The aim is to find the strain along [1-100] under uniaxial stress at which VWSe4 (P-6m2) has a mean nearest-neighbour distance of 2.5023 Å (within 0.0008 Å), using PBE+D3(BJ) calculations carried out with VASP 6.6.1. At -2.25, -1.5, -0.75 and 0 %, and at no other setting, runs could be performed.

Starting at 0 %, the calculation yields 2.5074 Å. Because stretching a crystal usually moves its atoms apart, a result that is too high points to -1.5 % as the next setting. That run gives 2.4964 Å. The linear estimate based on the last two runs is about -0.70 %. Running at the nearest available setting, -0.75 %, yields 2.5018 Å. Since this is within the tolerance, no further runs are needed, and the search is complete after three runs.